The question is at which strain along [001] under uniaxial stress the minimum direct gap of ZnSiO3 (Cm) reaches 1.658 eV, within 0.004 eV. We answer it with r2SCAN calculations in the unnamed code. We used structures already relaxed with PBEsol and did not relax them again. The available runs are at -2, -1, 0, +1 and +2 % only.

Starting from 0 %, we obtain 1.687 eV. This is above the target, and one run is not enough to know which way to move. At +2 % the result is 1.702 eV. We stepped the wrong way, so we turn around to -1 %. The result is 1.660 eV. 1.660 eV at -1 % is close enough to 1.658 eV, reached after three runs.